Problem: which of 11 films that contain aluminium has a work function of 4.38 eV, within 0.04 eV? The work function is calculated for one candidate at a time with PBEsol in GPAW 26.7.0.

Before starting, we collect the mean nearest-neighbour distance of each candidate from earlier calculations in a table.

| candidate | crystal structure | film | mean nearest-neighbour distance (Å) |
|---|---|---|---|
| TaAlGa2(100) | I-4m2 | 5.7 Å | 2.6903 |
| TiAl3(100) | I4/mmm | 7.6 Å | 2.7037 |
| Al3InAs4(100) | I4/mmm | 8.1 Å | 2.5886 |
| AlPb(100) | C2/m | 21.1 Å | 2.9669 |
| AlGaIrRu(110) | P4mm | 8.5 Å | 2.5502 |
| Al5Cu3Ag2(010) | C2/m | 6.2 Å | 2.5277 |
| Al2Pt(110) | antifluorite | 8.3 Å | 2.5036 |
| Mn3Al3Ir2(0001) | – | 8 Å, Al at the surface | 2.4624 |
| YAlGe(010) | Cmcm | 10.3 Å | 2.8068 |
| Y2AlSi2(100) | Immm | 4.1 Å | 2.6546 |
| LiAl3(111) | Cu3Au type | 6.9 Å | 2.8097 |

Earlier results for films that contain aluminium show that those with a larger mean nearest-neighbour distance mostly have a smaller work function. This guides the choice of the next candidate. Starting with Mn3Al3Ir2(0001), the calculation gives a work function of 4.72 eV. To bring the value down, AlGaIrRu(110) is calculated (mean nearest-neighbour distance 2.5502 Å, larger): 4.94 eV. Contrary to expectation, AlGaIrRu(110) takes us further from the target, a sign that mean nearest-neighbour distance is not all that counts. We continue searching. To bring the result down, the search picks a crystal with a larger mean nearest-neighbour distance: TaAlGa2(100) (2.6903 Å). It gives 4.57 eV. Next, a linear estimate gives a mean nearest-neighbour distance of about 2.7622 Å, and YAlGe(010), with 2.8068 Å, is the closest candidate left. It gives 2.55 eV. A straight line through the last two results puts the target at a mean nearest-neighbour distance of about 2.7013 Å. Of the remaining candidates, TiAl3(100) (2.7037 Å) comes nearest and gives 4.40 eV. So TiAl3(100) is the answer, with 4.40 eV, found after five runs.